# How to screen crystals of space group P3m1 that contain boron for a target mean nearest-neighbour distance

Here we look for a crystal with a mean nearest-neighbour distance of 2.28 Å, within 0.02 Å, among 14 crystals of space group P3m1 that contain boron. One candidate at a time is calculated with r2SCAN using VASP.

We already know the mean atomic mass of all candidates. It is listed below.

```
candidate,mean atomic mass (u)
B6As3P2N,30
Al2InBN4,29
YScBN3,31
Al2Ga3BN6,30
InBSb2,92
HfWB,124
Y3Al2BN6,35
InB2As3,60
Al5BP2N4,22
InBAsN,54
GaBN2,27
Ga3BAs4,65
TaSi2B,62
AlB3As2N2,30
```

Among crystals of space group P3m1 that contain boron, those with a higher mean atomic mass have mostly shown a larger mean nearest-neighbour distance in earlier results. That rule guides the choice here. As a first try, GaBN2 gives 1.65 Å. That falls short, so the next candidate is InBSb2, with a higher mean atomic mass of 92 u. Its result is 2.45 Å. Because the result is too high, we choose Ga3BAs4, whose mean atomic mass of 65 u is lower. Its result is 2.31 Å. A straight line through the last two results puts the target at a mean atomic mass of about 59 u. Among the crystals left, InB2As3 comes nearest (60 u), and it gives 2.16 Å. Because the result is too low, we choose TaSi2B, whose mean atomic mass of 62 u is higher. Its result is 2.28 Å. That value is close enough to the target of 2.28 Å, and this crystal is the one the search was after. It took five runs.